The aim is to find the pressure at which the density of TaVN2 (P-6m2) reaches 11.29 g/cm³, to within 0.02 g/cm³. The density is calculated with PBEsol in CP2K 2026.2. Calculations are available only at the following settings: 0, 3, 6 and 12 GPa.

The search begins at 12 GPa, which gives 11.64 g/cm³. Because pressure raises the density, a value that is too high points the search towards 6 GPa, where the result is 11.46 g/cm³. On a straight line through the two latest runs, the target falls at about 0.3 GPa. At 0 GPa, the nearest setting, the value is 11.28 g/cm³. The result agrees with the target of 11.29 g/cm³ within the tolerance, so the search stops here.